Ionisation energy as a criterion for choosing among films that contain aluminium

For 10 films that contain aluminium, the ionisation energy is not yet known. The crystal that reaches 5.551 eV, within 0.040 eV, is located by calculating the candidates successively with PBE+D3(BJ) in SIESTA. These calculations start from structures that had been relaxed with PBEsol.

Listed below is the band gap of each candidate, as found in earlier calculations.

```
candidate	crystal structure	film	band gap (eV)
Al4Ga2Sb3P3(11-20)	–	9 Å, P at the surface	0.7
Al2GaAs3(100)	I-4m2	10.1 Å	0.8
LiAlO2(11-20)	R-3m	8.4 Å	3.6
Al2GaIn2As5(11-20)	R3m	8.3 Å	1.2
Al4AsP3(010)	Cm	7.8 Å	1.3
AlIn2Sb3(100)	I-4m2	4.5 Å	1.2
AlP(10-10)	wurtzite	16.7 Å	1.8
Al4Ga2Bi3Sb3(11-20)	–	9 Å, Bi at the surface	0.5
Al2GaSb3(11-20)	–	9 Å, Sb at the surface	0.7
AlGa2As3(100)	Imm2	10.1 Å	0.8
```

The choice follows a trend seen in earlier results for films that contain aluminium, in which a larger band gap mostly goes with a higher ionisation energy. Al4Ga2Sb3P3(11-20) is calculated first and gives 4.912 eV. This is too low, so a crystal with a larger band gap is taken next: AlP(10-10), whose band gap is 1.8 eV. It gives 5.558 eV. The search thus ends with this crystal, whose value matches the target of 5.551 eV within the tolerance.